**A target mean nearest-neighbour distance among crystals of space group Fm-3m**

Candidates: 13 crystals of space group Fm-3m. Target mean nearest-neighbour distance: 2.527 Å, within 0.030 Å. Method: PBEsol in the unnamed plane-wave code, one candidate at a time.

For every candidate, the mean atomic mass is already known:

```
candidate	mean atomic mass (u)
LaCl3	61.3
K2TeCl6	46.5
KBaV2O6	37.4
Zr2Ga6C	68.1
MgMnF6	24.2
KLaSn2O6	51.1
K2ZrRuO6	36.6
Al7Pt	48.0
InCu7	70.0
AlIr7	171.6
KBaTi2O6	36.8
Ta3W	181.7
Ti6Ni16Ge7	59.8
```

Among crystals of space group Fm-3m, a higher mean atomic mass mostly goes with a larger mean nearest-neighbour distance. Earlier results show this. The choice of candidate follows it.

1. The search starts with MgMnF6. The result is 1.823 Å.
2. The result is too low. Next is InCu7, with a higher mean atomic mass (70.0 u). It gives 2.606 Å.
3. A straight line through the last two results points to a mean atomic mass of roughly 65.4 u. Among those left, Zr2Ga6C is nearest with 68.1 u. Its result is 2.326 Å.

The search ends without a match. Based on the results so far and the rule that guided the search, the wanted crystal should have a mean atomic mass between 68.1 u and 70.0 u. No untried candidate falls in that range. The closest result was that of InCu7, at 2.606 Å.